Which of these 11 crystals that contain yttrium has an elastic constant C33 of 67 GPa, within 9 GPa? The elastic constant C33 is calculated for one candidate at a time with PET-OMat-S in UPET. We have the volume per atom for all candidates from earlier calculations. They are listed here.

```
candidate         volume per atom (Å³)
YAg2B2C (I4/mmm)                 13.82
YInN2 (P3m1)                     17.17
YSc3In3N7 (I4mm)                 12.68
YGaN2 (P-4m2)                    14.95
YGaPt (P-62m)                    19.87
YCoPb5 (P4/mmm)                  26.83
Y2MgTiS6 (P-6m2)                 23.56
YMnGa (P4/nmm)                   19.77
YGaN2 (P4/mmm)                   12.85
LiYTe2 (R-3m)                    28.84
Y2AlN3 (I4/mmm)                  13.18
```

The choice is guided by earlier results for crystals that contain yttrium. There, crystals with a larger volume per atom mostly had a lower elastic constant C33. The search opens with LiYTe2, whose elastic constant C33 is 50 GPa. The result is too low. We move to YCoPb5, whose volume per atom is smaller at 26.83 Å³, and get 68 GPa. This is the one. No further candidates are needed.